# Picking one of the crystals that contain silicon by its minimum direct gap

The search runs over 13 crystals that contain silicon. The target minimum direct gap is 2.3 eV, within 0.1 eV. One candidate at a time gets a revTPSS calculation in VASP 6.6.1. One point on the geometry. The structures come from an earlier relaxation with PBE. Before any run, we have the mean atomic mass of each candidate. It is listed below.

\begin{tabular}{lrr}
\hline
candidate & structure & mean atomic mass (u) \\
\hline
TiSiO4 & P2 & 23.3 \\
Mg2SiSnN4 & C2 & 31.4 \\
Si3SnO8 & Cmmm & 27.6 \\
ZrSiO4 & I4\_1/amd & 30.6 \\
Ti3Si3N8 & Pm & 24.3 \\
ZrHf2SiO8 & Pmm2 & 50.4 \\
Si2GeSnO8 & Cmm2 & 31.3 \\
SiGe5N8 & I-4 & 35.9 \\
Si3Ge3N8 & Pm & 29.6 \\
SiSn & zinc blende & 73.4 \\
Hf3Si3N8 & Pm & 52.3 \\
SiO2 & Ima2 & 20.0 \\
SiC & wurtzite & 20.0 \\
\hline
\end{tabular}

Here is a rule of thumb for crystals that contain silicon. When the mean atomic mass is higher, the minimum direct gap is mostly smaller. Earlier results support this, and we use it to choose.

First up is SiC, which gives 3.9 eV. That is too high. So we want a crystal whose mean atomic mass is higher. We take SiGe5N8, with a mean atomic mass of 35.9 u. It gives 2.0 eV. Fit a line through the two latest results. It suggests a mean atomic mass of roughly 33.4 u. Among the rest, Mg2SiSnN4 is closest with 31.4 u. That gives 2.1 eV. A linear estimate from the last two points says the mean atomic mass should be about 22.4 u. The closest remaining candidate is TiSiO4, with 23.3 u. Its result is 4.0 eV. Use the last two results for a linear estimate. It gives a mean atomic mass near 30.5 u. The best match left is ZrSiO4, at 30.6 u, which gives 4.9 eV. That is a step back. ZrSiO4 moved away from the target, against the trend. So the mean atomic mass alone does not decide it. Since the value is too high, we pick Si2GeSnO8, whose mean atomic mass is higher at 31.3 u. The result is 2.3 eV. That is close enough to the target. This crystal is the one, and it took six runs to find.